Search over biaxial strain in the (001) plane for TaNbAl2O8 (Cm). Target minimum direct gap: 3.506 eV ± 0.006 eV. Method PBE, program VASP. We can compute at -3, -2, -1 and 0 %, and at no setting in between.

First run at 0 % gives 3.170 eV. Starting at an end of the range gave a value that was too low. That leaves settings on one side only. The next run uses −1 % and gives 3.346 eV. The last two runs put the target at about −1.9 % on a straight line. The closest setting, −2 %, gives 3.504 eV. This result is close enough to 3.506 eV, and the search ends.